Biaxial strain in the (010) plane needed for LiTiCrO4 (Imma) to reach a target volume per atom

Calculations with rigid-ion Morse in LAMMPS were run to find the biaxial strain in the (010) plane that brought the volume per atom of LiTiCrO4 (Imma) to 10.744 Å³ within 0.020 Å³. Runs were possible only at 0, +0.8, +1.6 and +2.4 %.

The starting point was 0 %. The result was 10.625 Å³. It was known that stretching a crystal usually gives it more volume. As the current value was too low, the search moved to +1.6 %, which gave 10.871 Å³. A straight line through the last two runs reached the target at about +0.77 %. The nearest available setting was +0.8 %, which gave 10.746 Å³. This satisfied the target value, 10.744 Å³, within the tolerance. The search was stopped after three runs.

The runs described above are listed below in the order in which they were carried out.

```
strain (%)  volume per atom (Å³)
0                         10.625
1.6                       10.871
0.8                       10.746
```